At which strain along [110] under uniaxial stress does the volume per atom of Rb2CrAgF6 (Fm-3m) reach 16.818 Å³, within 0.007 Å³? We answer this with PBE calculations in VASP. The choice of setting is limited to -3, -2, -1 and 0 %.

We start at −1 %. The result is 16.771 Å³.

The last result is too low, and stretching a crystal usually gives it more volume. The next setting is 0 %. It yields 16.819 Å³.

This is within the tolerance, so the search ends.

For exactly 16.818 Å³, interpolation between runs gives a setting of about −0.02 %.